For Zr2Hf3TiN6 (C2/m), the strain along [001] under uniaxial stress is sought at which the mean nearest-neighbour distance equals 2.2202 Å within 0.0004 Å. All runs use PET-OMAD-S in UPET 0.3.1. Runs exist for 0, +1.2, +2.4 and +3.6 % only.

The search begins at 0 %, with a result of 2.2114 Å.

So far the result is too low, and stretching a crystal usually moves its atoms apart. The search therefore moves to +2.4 %, which gives 2.2177 Å.

A straight line through the last two runs reaches the target at about +3.4 %. The nearest available setting is +3.6 %, which gives 2.2201 Å.

Here the result is close enough to 2.2202 Å to fall within the tolerance, which ends the search.